Determination of the biaxial strain in the (0001) plane at which LaNi5 (P6/mmm) attains a specified volume per atom

At which biaxial strain in the (0001) plane does the volume per atom of LaNi5 (P6/mmm) come to 14.129 Å³, to within 0.010 Å³? This is answered here by CHGNet 0.3.0 calculations using the chgnet package. Calculations are available only at the settings -1, -0.5, 0, +0.5 and +1 %.

The first run, at 0 %, gives 14.199 Å³. So far the value is too high. It is known that stretching a crystal usually gives it more volume, and the search is therefore moved to -1 %, where 14.058 Å³ results.

On a straight line through the last two results the target lies near -0.50 %. This is approximated by -0.5 %, which gives 14.130 Å³. The result agrees with the target, 14.129 Å³, to within the tolerance. The search is therefore stopped.